Finding the pressure at which PdS (P4_2/m) reaches a target volume per atom

Here the task is to find which pressure gives PdS (P4_2/m) a volume per atom of 16.576 Å³, within 0.060 Å³, and PBEsol calculations in Quantum ESPRESSO do the work. Keep in mind, though, that runs are possible at 0, 3, 6 and 12 GPa and nowhere in between.

The first run is at 0 GPa, and it comes out at 16.935 Å³. The value so far is too high, and since pressure lowers the volume per atom, the next setting to try is 6 GPa, which gives 16.265 Å³. Following a straight line through the last two results lands us near 3.2 GPa. Running at the closest setting, 3 GPa, we get 16.580 Å³. This lands close enough to 16.576 Å³, so we are done after three runs.